This section seeks, among 9 crystals of two elements, one whose bulk modulus is 260.0 GPa within 9.0 GPa. Each candidate is calculated in turn with PET-MAD-S 1.6 in UPET 0.3.1. Values of the mean nearest-neighbour distance, known from earlier calculations, are collected below for all candidates.

| candidate | structure | mean nearest-neighbour distance (Å) |
|---|---|---|
| Li3Pb | Fm-3m | 2.8829 |
| TaAs2 | I4/mmm | 2.7373 |
| Hf3S4 | C2/m | 2.5568 |
| TaC | NiAs type | 2.2753 |
| ReO3 | ReO3 type | 1.8731 |
| GeSe | R3m | 2.6377 |
| BN | wurtzite | 1.5607 |
| InI | CsCl type | 3.6597 |
| Ta3W4 | R3 | 2.7490 |

Earlier results for crystals of two elements show that those with a larger mean nearest-neighbour distance mostly have a lower bulk modulus. This guides the choice among the candidates. For InI, the first candidate, the bulk modulus comes out as 18.9 GPa. With the value too low, Hf3S4 follows, having a smaller mean nearest-neighbour distance of 2.5568 Å. It gives 101.3 GPa. The result is too low, so the next candidate should have a smaller mean nearest-neighbour distance: BN, at 1.5607 Å, which gives 364.4 GPa. From a straight line through the last two points, a mean nearest-neighbour distance of about 1.9560 Å should meet the target. The nearest candidate left is ReO3, at 1.8731 Å, giving 255.1 GPa. The tolerance is satisfied, which identifies this crystal as the one the search was looking for.